Goal: find among 11 sheets that contain selenium a crystal whose ionisation energy is 5.096 eV, within 0.040 eV. Each candidate was calculated separately with PBEsol+D3(BJ) in SIESTA. We did not relax the structures again. They had been relaxed earlier with PBE+D3(BJ).

From earlier calculations we had the following values of band gap for the candidates.

\begin{tabular}{lrr}
\hline
candidate & form & band gap (eV) \\
\hline
SnSeS & 2 layers & 0.841 \\
GaSe & single layer & 2.115 \\
BiSb3Te4Se2 & 2 layers & 0.424 \\
BiSbTeSe2 & single layer & 0.926 \\
InSe & 3 layers & 0.799 \\
In8Te2Se5S & single layer & 1.575 \\
Sb2Se3 & single layer & 0.830 \\
InCuP2Se6 & 2 layers & 0.803 \\
BiSbTe2Se & 2 layers & 0.504 \\
GaInSe2 & 2 layers & 1.079 \\
Sb2Te2Se & 2 layers & 0.401 \\
\hline
\end{tabular}

Earlier results for sheets that contain selenium showed that those with a larger band gap mostly have a higher ionisation energy. This guided the choice of candidates. For In8Te2Se5S, the first candidate, the result was 5.872 eV. The value was above the target. We moved to a smaller band gap and took InCuP2Se6 (0.803 eV), which gave 5.677 eV. This was too high, so a crystal with a smaller band gap came next: BiSb3Te4Se2, whose band gap is 0.424 eV. It gave 4.922 eV. From a linear estimate through the last two results, the target lay near a band gap of 0.511 eV. Of the candidates left, BiSbTe2Se came closest with 0.504 eV. It gave 5.071 eV. This crystal met 5.096 eV, which ended the search after four runs.